Screening crystals of space group P3m1 that contain selenium by minimum direct gap

Problem: which of 13 crystals of space group P3m1 that contain selenium has a minimum direct gap of 0.36 eV, within 0.07 eV? The minimum direct gap is calculated with HSE06 in VASP, one candidate at a time. The geometries come from an earlier relaxation with PBE.

The mean atomic mass is already known for each candidate and is listed below.

| candidate | mean atomic mass (u) |
|---|---|
| Zn3CdSe2S2 | 66.33 |
| Mg3HgSeS3 | 56.08 |
| Pb6TeSe5 | 147.14 |
| Cd2HgTe2Se | 126.60 |
| Na2Li2TeSe3 | 53.05 |
| Cd3SnSe2S2 | 84.75 |
| ZnHgSe2 | 105.98 |
| Zn5HgTe4Se2 | 99.65 |
| Cd4TeSe3 | 101.77 |
| MgCdSe2 | 73.66 |
| CdHgTeSe | 129.89 |
| ZnCd3Hg2Se5S | 102.56 |
| Mg5HgTe4Se2 | 82.54 |

Within crystals of space group P3m1 that contain selenium, earlier results show that candidates with a higher mean atomic mass mostly have a smaller minimum direct gap. The next candidate is chosen accordingly.

First candidate: ZnHgSe2, with 0.67 eV. The value is above the target. The next candidate, Cd2HgTe2Se, has a higher mean atomic mass of 126.60 u and yields 0.58 eV. To lower the result, CdHgTeSe is taken next, with a higher mean atomic mass of 129.89 u. It gives 0.31 eV. The result is within the tolerance, so this is the crystal that was looked for.